Which of the indium-doped crystals has the wanted change in volume per atom

We look among 10 indium-doped crystals for one with a change in volume per atom of 1.550 %, within 0.100 %. The change in volume per atom is calculated with LDA in Quantum ESPRESSO 7.5, one candidate after another. The following table gives the distance to the site's neighbours for each candidate. All values come from earlier calculations.

```
candidate  crystal structure                      defect  mean distance to neighbours (Å)
CdO                rock salt  In-doped, cell of 32 atoms                           2.2040
SnSiO4                  Cmmm  In-doped, cell of 24 atoms                           2.0795
CdHg2Te3                C222  In-doped, cell of 24 atoms                           2.8270
MgGa2O4               spinel  In-doped, cell of 28 atoms                           2.0718
AlNi               CsCl type  In-doped, cell of 32 atoms                           2.5459
MgCdTe2               P4/mmm  In-doped, cell of 32 atoms                           2.9509
NiSe               NiAs type  In-doped, cell of 32 atoms                           2.6450
Ca2Au2Pb              P4/mbm  In-doped, cell of 30 atoms                           3.3819
CdS                rock salt  In-doped, cell of 32 atoms                           2.6443
Si3N4                  I-43d  In-doped, cell of 28 atoms                           2.0456
```

To guide the choice, we rely on earlier results for indium-doped crystals: in these, a larger distance to the site's neighbours is mostly found together with a smaller change in volume per atom. Starting with In-doped Si3N4, we obtain a change in volume per atom of 4.476 %. The result lies above the target, and we therefore turn to a crystal with a larger distance to the site's neighbours: In-doped CdHg2Te3, whose distance to the site's neighbours is 2.8270 Å. It gives 1.139 %. A straight line through the last two results puts the target at a distance to the site's neighbours of about 2.7308 Å. Of the candidates left, In-doped NiSe comes nearest, at 2.6450 Å, and it gives 3.771 %. Here the search stops with no hit. The rule behind the search, applied to the results gathered so far, calls for a distance to the site's neighbours between 2.6450 Å and 2.8270 Å. No candidate left untried lies between these bounds. The best result obtained is still that of In-doped CdHg2Te3, which gave 1.139 %.